Gallium-doped crystals with a desired substitution energy

Which of 11 gallium-doped crystals has a substitution energy of −0.84 eV, within 0.10 eV? We calculate the substitution energy one candidate at a time with MACE-MPA-0 in MACE.

The change in volume per atom of each candidate is known from earlier calculations, as listed below.

<table>
<tr><th>candidate</th><th>crystal structure</th><th>defect</th><th>change in volume (%)</th></tr>
<tr><td>Zn2SiSnO6</td><td>P2_1/c</td><td>Ga-doped, cell of 40 atoms</td><td>2.23</td></tr>
<tr><td>CdSnSb2</td><td>R3m</td><td>Ga-doped, cell of 28 atoms</td><td>−1.03</td></tr>
<tr><td>Al2Cu</td><td>I4/mcm</td><td>Ga-doped, cell of 24 atoms</td><td>0.05</td></tr>
<tr><td>HfSiC2</td><td>R3m</td><td>Ga-doped, cell of 28 atoms</td><td>1.48</td></tr>
<tr><td>Al10CoMo</td><td>R-3</td><td>Ga-doped, cell of 48 atoms</td><td>1.77</td></tr>
<tr><td>HgPd</td><td>P4/mmm</td><td>Ga-doped, cell of 32 atoms</td><td>−0.69</td></tr>
<tr><td>InN</td><td>wurtzite</td><td>Ga-doped, cell of 36 atoms</td><td>−1.80</td></tr>
<tr><td>CdS</td><td>wurtzite</td><td>Ga-doped, cell of 36 atoms</td><td>−1.35</td></tr>
<tr><td>AgBC4N4</td><td>P-43m</td><td>Ga-doped, cell of 40 atoms</td><td>4.97</td></tr>
<tr><td>Ti3Co3Si2Ge</td><td>P-6</td><td>Ga-doped, cell of 27 atoms</td><td>0.63</td></tr>
<tr><td>Ti8Si7Ge</td><td>Pmmm</td><td>Ga-doped, cell of 32 atoms</td><td>0.00</td></tr>
</table>

Among gallium-doped crystals, a larger change in volume per atom has mostly gone with a higher substitution energy in earlier results, and this guides the search.

For Ga-doped AgBC4N4, the first candidate, the substitution energy is 2.10 eV. The result exceeds the target. Next is Ga-doped Al2Cu, with a smaller change in volume per atom of 0.05 %, which yields 0.11 eV. Since the value lies above the target, we turn to Ga-doped CdS, whose change in volume per atom is smaller at −1.35 %. It gives 0.19 eV. Against the rule of thumb, the value for Ga-doped CdS moved away from the target. The change in volume per atom is therefore only a partial guide, and the search proceeds. To lower the result, the next candidate has a smaller change in volume per atom: Ga-doped InN at −1.80 %, yielding −0.88 eV. With this result, the crystal matching −0.84 eV is found.